This entry seeks a crystal with a density of 7.376 g/cm³, within 0.100 g/cm³, among 12 crystals that contain sulfur. Each candidate is calculated in turn with PET-MAD-S 1.6, using UPET 0.3.1.

The known mean atomic masses of the candidates are as follows.

```
candidate   structure  mean atomic mass (u)
Pb4TeSe2S        C2/m                 143.3
SnPb5Se3S3         Cm                 124.0
In2CuPS2        I-4m2                  64.7
CdSn2PbS4      P4/mmm                  85.7
CdHgSeS          Pmm2                 106.0
TiTaS2           Imm2                  73.2
HfSiS          P4/nmm                  79.5
AlPb2PS6        Fm-3m                  66.5
KCu3S2           C2/m                  49.0
CoSbS            Pbca                  70.9
ZrHfTa2S8        P422                  74.0
BaZrS3       P6_3/mmc                  64.9
```

Earlier results for crystals that contain sulfur show that those with a higher mean atomic mass mostly have a higher density. This guides the choice of candidate.

The first calculation, for KCu3S2, yields 4.566 g/cm³.

With the result below the target, CdHgSeS follows, having a mean atomic mass of 106.0 u, which is higher. Its result is 6.401 g/cm³.

The straight line through the two most recent results meets the target at a mean atomic mass of about 136.3 u. Nearest of the rest is Pb4TeSe2S, at 143.3 u, with a result of 7.888 g/cm³.

Linear estimation from the last two results points to a mean atomic mass near 130.5 u. SnPb5Se3S3, whose mean atomic mass is 124.0 u, is the closest left, and it gives 7.399 g/cm³.

This crystal meets the target within the tolerance and is the one sought, found after four runs.